For PtSi (Pnma), the question is what share of Pt replaced by Pd gives a volume per atom of 15.125 Å³, within 0.020 Å³. Runs at different settings were calculated in MACE 0.3.16 with MACE-MPA-0. It should be kept in mind that runs are possible only at 0, 25, 50, 75 and 100 %.

The first run, at 0 %, gives 15.178 Å³. Since the first result was too high and it came from the setting at the very end of the range, the search had to move in the only direction left. This led to 25 %, which gave 15.083 Å³. The search ends without a match. The results for 0 % and 25 % bracket the target of 15.125 Å³, but both are outside the tolerance, and there is no setting between them. The nearest result is 15.083 Å³, from 25 %. Drawing a straight line between the two results gives an estimate of about 14 % for the target.